### Which of the crystals that contain lanthanum has the desired shear modulus?

To find a shear modulus of 28.70 GPa, within 1.00 GPa, among 10 crystals that contain lanthanum, I ran MACE-MPA-0 calculations in MACE 0.3.16 for one candidate after another. The mean nearest-neighbour distance of each candidate is known from earlier calculations and is listed below.

| candidate | structure | mean nearest-neighbour distance (Å) |
|---|---|---|
| La8Sn5Pb | I-4 | 3.270 |
| LaZn2SbO6 | R-3 | 2.059 |
| La2LuYO6 | Pm | 2.289 |
| La2ScAlO6 | P2_1/c | 2.049 |
| La3PrCl4O4 | I4mm | 2.633 |
| LaYTa2O8 | P2 | 2.006 |
| La2TiSnO6 | R-3 | 2.116 |
| LaYNb2O8 | P2 | 2.005 |
| NaLaSO | P4/nmm | 2.558 |
| KLaHf2Se6 | P4/mmm | 2.794 |

The choice of the next candidate is guided by earlier results for crystals that contain lanthanum, in which a larger mean nearest-neighbour distance mostly coincided with a lower shear modulus. For the first candidate, La2ScAlO6, the shear modulus comes out as 90.83 GPa. Since the result is above the target, I chose a crystal with a larger mean nearest-neighbour distance, namely La8Sn5Pb (3.270 Å), which gave 23.34 GPa. The value is too low. Moving to a smaller mean nearest-neighbour distance, the next candidate was KLaHf2Se6, with 2.794 Å, and it gave 23.69 GPa. Since the result is below the target, I chose a crystal with a smaller mean nearest-neighbour distance, namely La3PrCl4O4 (2.633 Å), which gave 30.24 GPa. After four runs, the search has not found a suitable crystal. The results and the guiding rule place the wanted mean nearest-neighbour distance between 2.633 Å and 2.794 Å, yet no candidate left to try lies in that interval. The nearest value came from La3PrCl4O4, with 30.24 GPa.